The task is to find the pressure at which the lattice parameter a of SrZrAl2O6 (Imm2) reaches 5.354 Å, within 0.003 Å, using rigid-ion Morse calculations in LAMMPS. Only the settings 0, 1.5, 3 and 6 GPa were available for the runs.

The search begins at 6 GPa, with a result of 5.314 Å. It is known that pressure usually shortens the lattice parameters. With the current value too low, this points to 1.5 GPa, and the result there is 5.361 Å. Since the results at 1.5 GPa and 6 GPa bracket the target, 3 GPa is tried next and gives 5.345 Å. The search ends without a match. Settings 1.5 GPa and 3 GPa are neighbours and their results bracket 5.354 Å, yet both fall outside the tolerance. Of the two, 1.5 GPa comes closest at 5.361 Å. Linear interpolation puts the target at about 2.2 GPa.